A mean nearest-neighbour distance of 2.35 Å, within 0.01 Å, is targeted for Si3Ge (P3m1) by varying the biaxial strain in the (0001) plane. All runs were made in GPAW with PBE. The available settings are limited to -3, -1.5, 0, +1.5 and +3 %.

Starting at 0 %, the result is 2.39 Å.

The value so far is too high. Since stretching a crystal usually moves its atoms apart, the next run uses −3 %, which gives 2.35 Å. This meets the target: at −3 %, 2.35 Å is obtained, after two runs in total.